For WSi2 (I4/mmm), the volume per atom should come to 12.70 Å³, within 0.04 Å³. Calculations with r2SCAN in GPAW determine the pressure needed. Calculations are available only at the following settings: 0, 5, 10 and 15 GPa.

At 0 GPa, the result is 13.48 Å³. So far the result is too high. It is known that pressure lowers the volume per atom. The search therefore continues with 5 GPa and obtains 13.20 Å³. A straight line through the last two runs reaches the target at about 13.9 GPa. The nearest available setting is 15 GPa, which gives 12.72 Å³. This lies within the tolerance of the target, so the search ends after three runs.